## Searching crystals of space group P-4m2 for a target band gap

We calculate the band gap of 17 crystals of space group P-4m2 one after another, with rSCAN in GPAW, until one lands within 0.20 eV of 0.93 eV. Structure relaxation precedes these calculations and uses r2SCAN.

The table gives the known mean atomic mass of each candidate.

```
candidate      mean atomic mass (u)
Li4Ag2BiSb                    71.78
Al3BP2N2                      22.71
Hf4SiGeSn2O16                 54.50
SiGe3                         61.49
Zn2SeS                        60.45
Hf4Ti2SiGeO16                 48.60
In2BiSb                      140.09
Cd2TeSe                      107.85
InCuSe2                       84.08
GeSn2C                        80.52
LaNbO4                        49.30
Ga3BP2N2                      38.74
YNbO4                         40.97
ScNbO4                        33.64
Ga2AsN                        57.09
In2BiP                       117.40
Zr2Hf4SiGeO16                 52.21
```

In crystals of space group P-4m2, a higher mean atomic mass usually comes with a smaller band gap, according to earlier results. The search relies on this.

The first candidate is Zr2Hf4SiGeO16, with a band gap of 4.43 eV. That is too high, so the next candidate has a higher mean atomic mass: In2BiP, at 117.40 u. It gives 0.00 eV. From a straight line through the last two points, the target falls at a mean atomic mass of about 103.71 u. We take Cd2TeSe (107.85 u), the nearest one left, and get 0.87 eV. That is within the tolerance, so this crystal is the one sought. The search stops here.